**Searching films that contain silicon for a set work function**

Among 11 films that contain silicon, the aim was a work function of 4.66 eV to within 0.04 eV. Each candidate was calculated in turn with LDA in VASP.

From earlier calculations, the candidates had the following values of mean nearest-neighbour distance:

\begin{tabular}{lrrr}
\hline
candidate & crystal structure & film & mean nearest-neighbour distance (Å) \\
\hline
PtIrSi2(100) & – & 7 Å, Ir at the surface & 2.3386 \\
WMoSi4(100) & C2/m & 7.8 Å & 2.5176 \\
TiVCo2Si2(010) & P2\_1/m & 3.6 Å & 2.2677 \\
MnSi(001) & P2\_13 & 8.9 Å & 2.2917 \\
SrSi(100) & Cmcm & 4.7 Å & 2.7015 \\
TiSi2(010) & Fddd & 6.1 Å & 2.4874 \\
TiSiGe(010) & Fdd2 & 8.6 Å & 2.5353 \\
W2MoSi6(001) & C222 & 6.6 Å & 2.5123 \\
Ti2Si3Ge(010) & – & 8 Å, Ge at the surface & 2.4919 \\
Co2PdSi6(10-11) & P-3m1 & 12.4 Å & 2.2787 \\
W3Si4Ge2(110) & C2/m & 7.6 Å & 2.5219 \\
\hline
\end{tabular}

The choice was guided by earlier results for films that contain silicon: a larger mean nearest-neighbour distance mostly went with a smaller work function.

For the first candidate, W2MoSi6(001), the work function came out as 4.56 eV. The value fell short of the target, so we moved to a smaller mean nearest-neighbour distance and took TiSi2(010) (2.4874 Å), which gave 4.92 eV. The value exceeded the target, so we moved to a larger mean nearest-neighbour distance and took Ti2Si3Ge(010) (2.4919 Å), which gave 4.76 eV. The search closed after three runs without a result. Judged by the values obtained and the rule guiding the search, the mean nearest-neighbour distance sought lay between 2.4919 Å and 2.5123 Å. None of the candidates not yet computed fell within those limits. The closest value was 4.76 eV, for Ti2Si3Ge(010).